## The share of O replaced by S at which Zn5CdO6 (P3m1) reaches a target bulk modulus

The question is which share of O replaced by S gives Zn5CdO6 (P3m1) a bulk modulus of 136.84 GPa, within 7.00 GPa. It is answered by calculations with LDA, carried out in the unnamed plane-wave code. Calculations are available only at the following settings: 0, 33.3, 50, 83.3 and 100 %.

The search begins at 33.3 %, which gives 115.22 GPa. This is too low, and one run does not show which way to move, so a second run is made at 50 %. It gives 104.27 GPa. On a straight line through the two latest runs, the target falls at about 0 %. At 0 %, the nearest setting, the value is 150.13 GPa. Between the adjacent settings 0 % and 33.3 % the result passes through the target of 136.84 GPa, but neither value is within the tolerance, so no setting is found. Of the two, 0 % comes closest, at 150.13 GPa. By linear interpolation the target corresponds to approximately 13 %.